At which shear strain between [1-100] and [0001] does the mean nearest-neighbour distance of Si6GeC5 (P31m) reach 1.938 Å, within 0.001 Å? r2SCAN calculations in the unnamed plane-wave code are used to find out. Runs are available only at 0, +1.5, +3 and +4.5 %.

The search starts at +4.5 %, where the value is 1.930 Å. The first result, obtained at the outermost setting, is under the target. All remaining settings therefore lie in one direction, and the next run, with +1.5 %, gives 1.935 Å.

A straight line through the last two runs reaches the target at about -0.3 %. The nearest available setting, 0 %, gives 1.938 Å. This is within the tolerance, and the search ends.